**Which biaxial strain in the (001) plane brings TiZnCdSe4 (I-4) to the set volume per atom**

For TiZnCdSe4 (I-4), the biaxial strain in the (001) plane is varied until the volume per atom is 25.9 Å³ within 0.1 Å³. Each run is a PET-OMAD-S calculation in UPET 0.3.1. Calculations are available at -3, -1.5, 0, +1.5 and +3 % and at no other settings.

The first run, at 0 %, gives 25.3 Å³.

Current result too low, and stretching a crystal usually gives it more volume, so the search moves to +3 %. Result: 25.9 Å³.

Target reached within the tolerance after two runs, so no further runs are needed.